I searched for the pressure at which the calculated volume per atom of Si7PbC8 (P3m1) equals 10.62 Å³ within 0.04 Å³. All runs used LDA in VASP. Only a fixed set of settings could be run, namely 0, 4, 8, 12 and 16 GPa.

I began at 16 GPa, which gave 10.32 Å³. It is known that pressure lowers the volume per atom. Because the current value was too low, this pointed to 12 GPa as the next setting, and the run there gave 10.48 Å³. From a straight line through the previous two runs, I estimated about 8.5 GPa. The nearest setting available was 8 GPa, where the value came out as 10.65 Å³. The target is met at 8 GPa, with 10.65 Å³.